### Search over thickness of a hydrogen-capped film with (001) faces for a chosen ionisation energy in Si (diamond)

The aim is to find the thickness of a hydrogen-capped film with (001) faces at which the ionisation energy of Si (diamond) reaches 5.140 eV, to within 0.020 eV. The ionisation energy is calculated with WC in Quantum ESPRESSO 7.5. Before these calculations, the crystal structures were relaxed with PBEsol. Calculations are available only at the following settings: 5.4, 6.8, 8.2 and 9.5 Å.

A first calculation at 5.4 Å gives 5.367 eV. The first run was made at a setting at one end of the range, and its value was too high, so only settings on one side remain. The next run therefore uses 6.8 Å, which gives 5.251 eV. This is closer, but not yet close enough, so 8.2 Å is tried next, further in the same direction. It gives 5.137 eV. This value is acceptable, being within the tolerance, and the search concludes with three runs in all.